The search seeks, among 10 point defects in crystals that contain nitrogen, one with a maximum gap near the Fermi level of 1.592 eV to within 0.100 eV, calculating each candidate in turn with PBEsol in Quantum ESPRESSO. Earlier calculations provide the distance to the site's neighbours for every candidate, as shown below.

| candidate | crystal structure | defect | mean distance to neighbours (Å) |
|---|---|---|---|
| GaAl3N4 | P3m1 | Ge-doped, cell of 32 atoms | 1.948 |
| GaAlN2 | Pmn2_1 | Pb-doped, cell of 32 atoms | 2.243 |
| SiGeN2O | Cm | P-doped, cell of 30 atoms | 2.215 |
| Sc3AlN4 | Pmmm | O-doped, +0.75% biaxial strain in the (100) plane, cell of 32 atoms | 2.241 |
| AlN | rock salt | S-doped, cell of 32 atoms | 2.233 |
| Sc2GaN3 | P-3m1 | Si-doped, cell of 24 atoms | 2.016 |
| Sc4AlInN6 | Cm | 12.5% Cd | 2.332 |
| BN | wurtzite | Zn-doped, cell of 36 atoms | 1.832 |
| ScAl2Ga3N6 | Cm | 5.56% C | 2.023 |
| AlGa2N3 | P3m1 | C-doped, cell of 48 atoms | 1.955 |

Among point defects in crystals that contain nitrogen, a larger distance to the site's neighbours has mostly gone with a smaller maximum gap near the Fermi level in earlier results. The choice of candidates follows this rule.

The first candidate, Ge-doped GaAl3N4, gives a maximum gap near the Fermi level of 3.040 eV. To lower the result, P-doped SiGeN2O, with a larger distance to the site's neighbours of 2.215 Å, is calculated next: 1.834 eV. The last two results, joined by a straight line, point to a distance to the site's neighbours near 2.269 Å. Among those left, Pb-doped GaAlN2 at 2.243 Å is closest, and it gives 1.725 eV. The value is too high. Sc4AlInN6 with 12.5% Cd is calculated next, because its distance to the site's neighbours of 2.332 Å is larger. The result is 1.330 eV. The results so far and the search rule place the sought crystal at a distance to the site's neighbours between 2.243 Å and 2.332 Å, but none of the remaining candidates falls in this range. The closest result, 1.725 eV, was obtained for Pb-doped GaAlN2.